Hg4Te3S (Pmm2): lattice parameter a controlled by share of Hg replaced by Zn

For Hg4Te3S (Pmm2), the share of Hg replaced by Zn is sought at which the lattice parameter a equals 4.17 Å within 0.02 Å. All runs use PBEsol in the unnamed code. Of all possible settings, only 0, 25, 50, 75 and 100 % are covered by calculations.

The first run, at 0 %, gives 4.50 Å.

Too high a value at the very first setting, which lies at one end of the range, leaves settings on one side only. Of these, 25 % is tried next and gives 4.41 Å.

Drawing a straight line through the two latest results puts the target near 92 %. At 100 %, the nearest setting, the result is 4.17 Å.

With that, the result lies within the tolerance, and the search stops after three runs.